An ionisation energy of 4.5 eV is wanted, within 0.1 eV. The candidates are 11 films with (010) faces. Each is calculated in turn, with PBE in Quantum ESPRESSO 7.5. A separate method, PBEsol, was used earlier to relax the structures.

Values of band gap from earlier calculations are available for all candidates. They are shown here.

\begin{tabular}{lrrr}
\hline
candidate & crystal structure & film & band gap (eV) \\
\hline
Cd2BiAs(010) & – & 8 Å, Bi at the surface & 0.3 \\
SiGeO4(010) & Cmmm & 12.3 Å & 2.3 \\
BaSn2PbS4(010) & – & 12 Å, Pb at the surface & 1.8 \\
AlIn2N3(010) & Imm2 & 20.3 Å & 0.6 \\
RuAs2(010) & Pnnm & 12.3 Å & 0.3 \\
NbAlO4(010) & Pnc2 & 11.5 Å & 3.0 \\
Nb2O5(010) & Pmmn & 6.4 Å & 1.9 \\
Si3GeH(010) & – & 13 Å, H-capped, H at the surface & 0.6 \\
ZrO2(010) & Pnma & 6.8 Å & 3.5 \\
CdAs(010) & – & 8 Å, As at the surface & 0.7 \\
Al3Ga2AsP4(010) & Cm & 7.8 Å & 1.2 \\
\hline
\end{tabular}

For films with (010) faces, earlier results indicate that band gap and ionisation energy mostly rise together. The candidates are chosen with this in mind.

The first candidate is BaSn2PbS4(010). Its ionisation energy comes out as 4.9 eV. This is too high. So a crystal with a smaller band gap is taken next: Al3Ga2AsP4(010), with 1.2 eV. It gives 5.5 eV. Against the rule of thumb, Al3Ga2AsP4(010) led away from the target. Clearly, the band gap does not decide everything. Further candidates are tried. Since the result is too high, the next candidate has a smaller band gap. I chose Cd2BiAs(010) (0.3 eV), which gives 4.0 eV. The value is too low. The next candidate, CdAs(010), has a larger band gap (0.7 eV). For it, 4.6 eV is obtained. This is the crystal that was looked for, and the search ends.